At which biaxial strain in the (0001) plane does the minimum direct gap of MgZnO2 (R-3m) reach 5.11 eV, within 0.02 eV? Calculations with GLLB-SC in GPAW answer this. These calculations start from structures relaxed with a different method, PBEsol. Only the values -2.4, -1.2, 0, +1.2 and +2.4 % can be sampled in the calculations.

The first run, at −2.4 %, gives 5.35 eV. Run one used the outermost setting, and the value came out too high. The remaining settings are all on one side. The search moved to 0 %. This run gave 5.20 eV.

A linear estimate from the last two runs puts the target near +1.4 %. The closest setting is +1.2 %. It gives 5.11 eV. This meets the target of 5.11 eV within the tolerance. The search ends.